### Biaxial strain in the (001) plane as a control on the Fermi velocity of WSiGe (I4mm)

At which biaxial strain in the (001) plane would the Fermi velocity of WSiGe (I4mm) come to 4.946 ×10⁵ m/s, within 0.010 ×10⁵ m/s? We answered this with PBE runs in VASP. Only the settings -3, -1.5, 0 and +1.5 % were accessible to the calculations.

The search began at 0 %, with a result of 4.820 ×10⁵ m/s.
The result fell short of the target. To find the direction, a second run followed at +1.5 %, which gave 4.688 ×10⁵ m/s.
A straight line through the last two runs reached the target at about −1.4 %. The nearest available setting was −1.5 %, which gave 4.873 ×10⁵ m/s.
From a straight line through the last two points, the target lay at about −2.7 %. The run at −3 %, the nearest setting, gave 4.949 ×10⁵ m/s.
That result lay close enough to the target of 4.946 ×10⁵ m/s, so no further runs were made.